This search sought the biaxial strain in the (001) plane giving Si (diamond) a maximum zone-centre phonon frequency without LO shift of 496.97 cm⁻¹, within 1.00 cm⁻¹. All runs used PBE with ABINIT. Runs were possible only at -2, -1, 0, +1 and +2 %.

The first run, at −1 %, gave 509.84 cm⁻¹. Too high, but one point did not fix the direction. A second run at −2 % gave 517.36 cm⁻¹.

A linear estimate from the last two runs put the target near +0.7 %. The run at +1 %, the closest setting available, gave 496.42 cm⁻¹. As this lay within the tolerance, the search stopped here, having used three runs.